**Locating the biaxial strain in the (001) plane at which WMoO6 (P2_1/m) reaches a set minimum direct gap**

Question: at which biaxial strain in the (001) plane does the minimum direct gap of WMoO6 (P2_1/m) reach 2.402 eV, within 0.020 eV? We answer it with calculations using rev-vdW-DF2 in Quantum ESPRESSO. The available settings are 0, +0.75, +1.5 and +2.25 %. There are no runs at any other setting.

Starting point: 0 %, which gives 1.973 eV. Too low at an extreme setting means the search can only move one way. The next run uses +1.5 % and returns 2.272 eV.

A straight line through the last two runs reaches the target at about +2.15 %. The nearest available setting is +2.25 %, which gives 2.412 eV. That is within the tolerance, so the search stops here.